Goal: one of 11 crystals of space group P3m1 that contain selenium with an elastic constant C12 of 17.77 GPa, within 1.00 GPa. Candidates are calculated singly with MACE-MPA-0 in MACE. The table gives the mean nearest-neighbour distance of each candidate, taken from earlier calculations.

| candidate | mean nearest-neighbour distance (Å) |
|---|---|
| LiInSe2 | 2.557 |
| Mg8Hg4TeSe4S7 | 2.547 |
| LiYTeSe | 2.890 |
| Mn3CdSe4 | 2.596 |
| Zn5CdSe3S3 | 2.426 |
| Mg2Cd2SeS3 | 2.531 |
| Mg8TeSe3S4 | 2.529 |
| CaZnTeSe | 2.648 |
| Zn2SeO | 2.154 |
| ZnHgTeSe | 2.659 |
| CdPbTeSe | 2.867 |

In earlier results for crystals of space group P3m1 that contain selenium, the elastic constant C12 mostly went down when the mean nearest-neighbour distance went up. This guides the search.

The search begins with Mn3CdSe4. Its elastic constant C12 is 37.00 GPa.

The result is above the target. Next is CdPbTeSe, with a larger mean nearest-neighbour distance of 2.867 Å, which gives 19.47 GPa.

Above the target. A crystal with a larger mean nearest-neighbour distance comes next, LiYTeSe with 2.890 Å, giving 17.53 GPa.

This is the crystal I was looking for, so the search ends here.